In this part we want to find the strain along [010] under uniaxial stress at which the transverse strain of CrMoB8 (C2/m) reaches 0.24 %, within 0.02 %. To answer this we ran calculations with PBEsol in GPAW. Only the settings -1.6, -0.8, +0.8 and +1.6 % were possible for the runs.

We started at +0.8 % and got -0.12 %. Our current value is too low. From physics we expect that a crystal that is stretched in one direction usually shrinks across it. Following that, we chose -1.6 %, and it gave 0.25 %. This meets the target of 0.24 % within the tolerance, which ends the search.